**Search among crystals of three elements for a target minimum direct gap**

Target: a minimum direct gap of 1.214 eV, within 0.100 eV. Candidates: 11 crystals of three elements. Each is calculated with HSE06 in VASP 6.6.1, one at a time. Before these calculations, all structures had been relaxed with PBE+D3(BJ).

For each candidate, the mean atomic mass is known in advance. The values are:

```
candidate         mean atomic mass (u)
Zn2AsI (R3m)                      83.1
AlCuCl4 (Cmmm)                    38.7
LiBiCl4 (C2/m)                    59.6
Al2SeS (R3m)                      41.2
ScB5N6 (P-62m)                    15.3
ZrHfS4 (P-3m1)                    66.3
AgSbBr4 (P3m1)                    91.5
Sc2Zn2S5 (P-3m1)                  42.3
Hf4Se3S5 (P3m1)                   92.6
WMoS4 (Cm)                        68.0
CdPTe3 (C2/m)                    105.2
```

Among crystals of three elements, earlier results link a higher mean atomic mass to a smaller minimum direct gap in most cases. We use this to choose.

We start with WMoS4, which gives 2.188 eV.

The value is above the target, so we pick a higher mean atomic mass. Hf4Se3S5 has 92.6 u and gives 1.500 eV.

From a straight line through the last two points, the target lies near a mean atomic mass of 102.8 u. We take CdPTe3, at 105.2 u, and get 1.263 eV.

This crystal matches the target. No further candidates are needed.